Which of these 10 crystals of space group P-4m2 has an elastic constant C12 of 72 GPa, within 2 GPa? Each candidate is calculated in turn, with PET-OMAD-S in UPET.

From earlier calculations, the volume per atom is known for every candidate. It is listed below.

| candidate | volume per atom (Å³) |
|---|---|
| MgZnO2 | 11.9 |
| InBN2 | 9.9 |
| Si7Ge | 20.3 |
| GaAlP2 | 20.3 |
| GaBN2 | 8.4 |
| AlInAs2 | 25.4 |
| TiAl2W5 | 15.2 |
| Si3Ge | 20.6 |
| AlBN2 | 8.1 |
| GaBSb2 | 22.7 |

In crystals of space group P-4m2, the elastic constant C12 is mostly lower where the volume per atom is larger. Earlier results show this, and we use it to choose. Si7Ge is calculated first. It gives 36 GPa. Too low. Next comes a crystal with a smaller volume per atom, MgZnO2 (11.9 Å³). Result: 73 GPa. The result is within the tolerance. The search ends with this crystal.